Finding a crystal with the right formation energy among crystals that contain hafnium

Among 11 crystals that contain hafnium, which one has a formation energy of -3.6372 eV/atom, within 0.1000 eV/atom? We calculate the formation energy one candidate at a time with r2SCAN in VASP. To guide the choice, this is the mean atomic mass of every candidate, already known:

```
candidate      structure  mean atomic mass (u)
Hf2Ti3NbN6          C2/m                 56.46
Hf2NbMoN4          P-6m2                 75.23
HfTiO4            I4_1md                 48.39
Zr5Hf3C2N6            Pm                 68.73
HfPb2Se4          I4/mmm                129.82
HfRhGe             P-62m                118.01
HfSnS4              Imma                 70.91
Zr4Hf8AlGa3         Fmm2                126.81
HfV2         cubic Laves                 93.46
Sr3Zr2HfO9          Cmmm                 51.19
Y3ScZrHfO10           Cm                 46.34
```

Among earlier results for crystals that contain hafnium, those with a higher mean atomic mass mostly have a higher formation energy, so that is what guides the choice here.

Beginning with HfSnS4, we get a formation energy of -1.1119 eV/atom. The result is too high, so a crystal with a lower mean atomic mass comes next: Y3ScZrHfO10, with a mean atomic mass of 46.34 u. It gives -3.8685 eV/atom. Drawing a straight line through the last two points, the target should sit near a mean atomic mass of 48.40 u. The closest remaining candidate is HfTiO4, at 48.39 u, which gives -3.6073 eV/atom. So this is the crystal we were looking for.